### A scan over the biaxial strain in its plane to reach a wanted band gap for PtS2 (single layer)

We want to find the biaxial strain in its plane that brings the band gap of PtS2 (single layer) to 1.478 eV, give or take 0.020 eV, using PBE in CP2K. Runs can be done at 0, +1.2, +2.4 and +4.8 %, but not at any setting in between or beyond.

At 0 %, the first result is 1.815 eV. The value from the first run, taken at one end of the settings, is too high. Settings on one side are all that is left to try. Next comes +2.4 %, giving 1.667 eV.

A straight line through the last two runs reaches the target at about +5.5 %. The nearest available setting is +4.8 %, which gives 1.466 eV. That falls close enough to 1.478 eV, and the search is done.